### Selecting a crystal with a prescribed substitution energy from silver-doped crystals

The task is to identify which of 10 silver-doped crystals reaches a substitution energy of 1.084 eV within 0.200 eV. Calculations with MACE-MPA-0+D3(BJ) in MACE treat one candidate at a time.

The following table reports the change in volume per atom of each candidate from earlier calculations.

```json
[
  {"candidate": "GaSe", "crystal structure": "P-6m2", "defect": "Ag-doped, cell of 32 atoms", "change in volume (%)": 1.62},
  {"candidate": "ZnHg2Te3", "crystal structure": "C2", "defect": "Ag-doped, cell of 24 atoms", "change in volume (%)": -1.52},
  {"candidate": "CuP2", "crystal structure": "P2_1/c", "defect": "Ag-doped, cell of 24 atoms", "change in volume (%)": 1.89},
  {"candidate": "Hg2TeSe", "crystal structure": "R3m", "defect": "Ag-doped, cell of 28 atoms", "change in volume (%)": -1.30},
  {"candidate": "Mg4GeSnO8", "crystal structure": "P3m1", "defect": "Ag-doped, cell of 28 atoms", "change in volume (%)": 3.10},
  {"candidate": "MgZnO2", "crystal structure": "P-4m2", "defect": "Ag-doped, cell of 32 atoms", "change in volume (%)": 2.14},
  {"candidate": "MgZn7O8", "crystal structure": "Amm2", "defect": "Ag-doped, cell of 32 atoms", "change in volume (%)": 1.69},
  {"candidate": "ZnGeN2", "crystal structure": "R3m", "defect": "Ag-doped, cell of 28 atoms", "change in volume (%)": 1.14},
  {"candidate": "Zn5Te4Se", "crystal structure": "R3m", "defect": "Ag-doped, cell of 40 atoms", "change in volume (%)": 0.84},
  {"candidate": "ZnTe", "crystal structure": "zinc blende", "defect": "Ag-doped, cell of 32 atoms", "change in volume (%)": 1.33}
]
```

Among silver-doped crystals, a larger change in volume per atom mostly goes with a higher substitution energy, according to earlier results. The search makes use of this. The search starts with Ag-doped ZnGeN2, whose substitution energy comes out as 2.901 eV. Because the result is too high, Ag-doped Zn5Te4Se is calculated next. Its change in volume per atom of 0.84 % is smaller, and it yields 1.116 eV. This crystal matches the target 1.084 eV, so the search stops here after two runs.